For GaAs (zinc blende), runs with PBE in VASP search for the pressure that brings the minimum direct gap to 0.34 eV, within 0.03 eV. At settings other than 0, 1.5, 3 and 6 GPa, no runs can be done.

The search begins at 0 GPa, with a result of 0.16 eV.

A first run at the outermost setting fell short, giving a value that was too low. Settings on the opposite side are all that remain. At 1.5 GPa, the result is 0.33 eV.

The target of 0.34 eV is met within the tolerance, and the search is complete after two runs.